For Ga2SbAs (R3m), find the biaxial strain in the (0001) plane at which the volume per atom comes to 26.575 Å³ within 0.050 Å³. Each run is a calculation with PET-OMat-S in UPET. Results can be obtained for -2.25, -1.5, -0.75 and 0 %, and for no other settings.

Run one is made at 0 % and gives 26.912 Å³. Known from physics: stretching a crystal usually gives it more volume. With the current value too high, the search moves to -1.5 % and obtains 26.311 Å³. By a linear estimate from the last two runs, the target lies near -0.84 %. The closest setting available, -0.75 %, gives 26.610 Å³. Since this lies within the tolerance of the target value, no further runs are needed.